Among 10 films that contain zirconium I want to find one with a minimum direct gap of 0.97 eV, within 0.10 eV. The minimum direct gap is computed with PBE in CP2K 2026.2 for one candidate after another. For each candidate the mean nearest-neighbour distance is already available from earlier calculations. I list them here.

| candidate | crystal structure | film | mean nearest-neighbour distance (Å) |
|---|---|---|---|
| ZrO2(100) | – | 8 Å, O at the surface | 2.0221 |
| ZrHfO4(010) | – | 7 Å, O at the surface | 2.0163 |
| ZrTiO4(001) | P2/c | 10.2 Å | 1.9332 |
| ZrHfTi2O8(100) | Imm2 | 10.1 Å | 1.9206 |
| ZrGeO4(001) | I4_1/a | 5.3 Å | 1.8554 |
| Zr3Se2O4(100) | – | 8 Å, Se at the surface | 2.3431 |
| ZrSiO4(100) | I-4m2 | 3.7 Å | 1.7748 |
| Zr3S2O4(100) | – | 8 Å, S at the surface | 2.1246 |
| ZrSe2(100) | Pca2_1 | 6.7 Å | 2.5659 |
| ZrHfSe2O2(010) | – | 7 Å, Se at the surface | 2.2353 |

Within films that contain zirconium, earlier results point to a trend: the mean nearest-neighbour distance and the minimum direct gap mostly move in opposite directions. I choose the next candidate with this in mind.

For ZrGeO4(001), the first candidate, I find 3.47 eV. That is too high, so I turn to a crystal with a larger mean nearest-neighbour distance: Zr3Se2O4(100), at 2.3431 Å. It gives 2.08 eV. Since the value lies above the target, I choose a crystal with a larger mean nearest-neighbour distance. This is ZrSe2(100) (2.5659 Å), which gives 0.95 eV. This is close enough to the target of 0.97 eV, so I stop here with this crystal after three runs.